# Determination of the pressure at which InN (wurtzite) attains a specified phonon-limited electron mobility at 300 K

The pressure at which the phonon-limited electron mobility at 300 K of InN (wurtzite) reaches 3881 cm²/(V s), within 50 cm²/(V s), is sought. It is determined by calculations with PBEsol in Quantum ESPRESSO 7.5. The mobility also draws on other calculations: HSE06 bands from VASP, and GGA electron–phonon couplings from Quantum ESPRESSO. Runs are limited to the following settings: 0, 1.5, 3 and 4.5 GPa.

Starting at 1.5 GPa, the calculation yields 4531 cm²/(V s). As the result is too high and a single run does not indicate the direction, a second calculation is performed at 4.5 GPa, yielding 3863 cm²/(V s). The tolerance is met, and no further runs are needed. In all, two runs were made. The exact target, 3881 cm²/(V s), corresponds to about 4.42 GPa when the runs are interpolated.